## Biaxial strain in the (0001) plane needed for a target band gap in InTe (P6_3/mmc)

Target: a band gap of 0.40 eV for InTe (P6_3/mmc), within 0.01 eV. Setting varied: biaxial strain in the (0001) plane. Method: PBE+D3(BJ) in Quantum ESPRESSO 7.5. Values are available at -3.6, -2.4, -1.2 and 0 %. Other settings have no entries.

The search begins at 0 %, with a result of 0.21 eV. At the end setting of the first run, the value was too low. So the search can only move one way. -1.2 % comes next, with a result of 0.26 eV. A linear estimate places the target at about -4.6 %. So the next run is at -3.6 %, which gives 0.39 eV. The result is within the tolerance, so no further run is needed.